To find which of 11 crystals of four elements had a volume per atom of 11.7 Å³ (tolerance 0.6 Å³), I calculated the volume per atom candidate by candidate using VASP with r2SCAN. I already had the mean atomic mass for all candidates:

```
candidate     structure  mean atomic mass (u)
Hf2NbCN2           Imm2                    82
CuAg2AsS4          Aem2                    60
TaWSiC              R3m                   101
MgHg3SeS3            Pm                   100
HfGeSn2N4            Cm                    68
Cs4GePb3Br12      Im-3m                   109
Li2NbBiO6          P4/m                    41
Sr2MgTeO6        P4/mmm                    42
Zr2HfPdSi4           Pm                    72
Ba2SrTi3O9        P-3m1                    43
SrPd2SbAs          I4mm                    99
```

Among crystals of four elements, earlier results showed mean atomic mass and volume per atom mostly rising together: a higher mean atomic mass usually meant a larger volume per atom. This guided the choice. The first candidate was Sr2MgTeO6, and its volume per atom came out as 12.9 Å³. That was too high, so I took a crystal with a lower mean atomic mass next: Li2NbBiO6, with a mean atomic mass of 41 u. It gave 12.0 Å³. That was it: Li2NbBiO6 came out at 12.0 Å³, meeting the target of 11.7 Å³. The search took two runs.